# Protocol: the pressure needed for a target volume per atom of HgI (I4/mmm)

At which pressure does the volume per atom of HgI (I4/mmm) come to 33.12 Å³, within 0.30 Å³? I settle this with rev-vdW-DF2 calculations in VASP. The protocol allows runs at 0, 0.5, 1 and 2 GPa and at no other settings.

I begin with a run at 1 GPa and obtain 33.68 Å³.

So far the value is too high. It is known that pressure lowers the volume per atom. I therefore choose 2 GPa as the next setting and obtain 32.42 Å³. I stop here with no setting inside the tolerance. The results for the adjacent settings 1 GPa and 2 GPa lie on either side of 33.12 Å³. Of these, 1 GPa comes closer, at 33.68 Å³. Interpolating linearly between them, I would expect the target at about 1.44 GPa.